### Screening crystals that contain cadmium by Debye temperature

Which of 14 crystals that contain cadmium had a Debye temperature of 276.08 K, within 5.00 K? We calculated one candidate after another with rev-vdW-DF2 in CP2K 2026.2.

From earlier calculations, the candidates had the following values of volume per atom:

```
candidate,structure,volume per atom (Å³)
Cd5Te4Se,I4/mmm,27.786
ScCd,CsCl type,21.808
CsCdBr3,cubic perovskite,34.335
CdTe,zinc blende,36.197
CdHgS2,P3m1,26.272
CdS,rock salt,20.890
Cd2SeS,P-4m2,27.745
YCd3,Fm-3m,22.876
Cd2TeSe,P4/mmm,26.134
RbCdBr3,cubic perovskite,33.675
Cd2TeS,P4/mmm,24.896
CdPbS2,C2/m,24.056
CsRbCd2Br6,Fm-3m,34.015
CdO,rock salt,13.492
```

In earlier results for crystals that contain cadmium, the Debye temperature was mostly lower when the volume per atom was larger. The candidates were chosen with this in mind. For the first candidate, Cd2TeSe, the Debye temperature came out as 212.29 K. Since the result was too low, we chose CdS, with a smaller volume per atom of 20.890 Å³. It gave 301.09 K. From a straight line through the two latest results, the target lay near a volume per atom of 22.367 Å³. We took YCd3, at 22.876 Å³, and obtained 200.13 K. The linear estimate pointed to a volume per atom of about 21.382 Å³. Among the remaining candidates, ScCd was nearest with 21.808 Å³, and it gave 277.54 K. That matched the target of 276.08 K, so the search stopped after four runs.